We screen 17 crystals that contain nitrogen for a mean nearest-neighbour distance of 1.1516 Å, allowing 0.0300 Å, with sequential r2SCAN+D3(BJ) calculations in VASP 6.6.1.

The candidates and their known mean atomic mass are as follows.

| candidate | structure | mean atomic mass (u) |
|---|---|---|
| ScB3N4 | C2/m | 16.7 |
| Ga2SbAsN2 | P3m1 | 60.7 |
| InB2N3 | R32 | 29.7 |
| GaB4As2N3 | Cm | 30.5 |
| InB7N8 | Cm | 18.9 |
| AlGaB2N4 | Cm | 21.8 |
| SiCN2 | Pmn2_1 | 17.0 |
| Al4PN3 | P-6m2 | 22.6 |
| Al2GaBN4 | Amm2 | 23.8 |
| AlGa2B3N6 | P3m1 | 23.6 |
| InB3As2N2 | Imm2 | 40.6 |
| B2PN | Pmc2_1 | 16.7 |
| AgC2N3 | Cmcm | 29.0 |
| GaB5P3N3 | Amm2 | 21.6 |
| H4SeCN2 | P2_12_12 | 15.4 |
| ZrHf2TiBr4N4 | Fmm2 | 72.6 |
| Ga3AlN4 | Pm | 36.5 |

Earlier results for crystals that contain nitrogen show that those with a higher mean atomic mass mostly have a larger mean nearest-neighbour distance, and this guides the choice of candidates.

We start with InB7N8 and obtain a mean nearest-neighbour distance of 1.4877 Å. This is too high, so we turn to a crystal with a lower mean atomic mass: H4SeCN2, with a mean atomic mass of 15.4 u, gives 1.1613 Å. H4SeCN2 meets the target with 1.1613 Å, after two runs.